The task is to find the biaxial strain in the (0001) plane at which the density of SnPbAs2 (R3m) reaches 5.82 g/cm³, within 0.01 g/cm³. This is determined by calculations with SevenNet-l3i5+D3(BJ) in SevenNet. Only the settings -1.6, -0.8, 0, +0.8 and +1.6 % can be run.

A first calculation at +0.8 % yields 5.87 g/cm³. The last value is too high. Because stretching a crystal usually lowers its density, the search moves to +1.6 %. The result there is 5.82 g/cm³. This meets the target of 5.82 g/cm³ within the tolerance, and the search stops here.